For Sc8Al2GaInN12 (P-1), the biaxial strain in the (001) plane is sought at which a maximum zone-centre phonon frequency without LO shift of 745.28 cm⁻¹ is obtained, with a tolerance of 3.00 cm⁻¹. All runs were carried out with PBE in the unnamed code. The settings accessible to the calculations are restricted to -4.5, -3, -1.5 and 0 %.

Starting at 0 %, the calculation yields 685.24 cm⁻¹. With the first run placed at the extreme setting and its value too low, all remaining candidates lay on one side. Of these, -3 % was calculated next and yielded 726.48 cm⁻¹. Assuming a linear dependence between the last two points, the target would be reached at about -4.4 %. At -4.5 %, the nearest setting available, 746.85 cm⁻¹ is obtained. The result therefore agrees with the target of 745.28 cm⁻¹ within the tolerance, so no further runs were made. In total, three runs were required.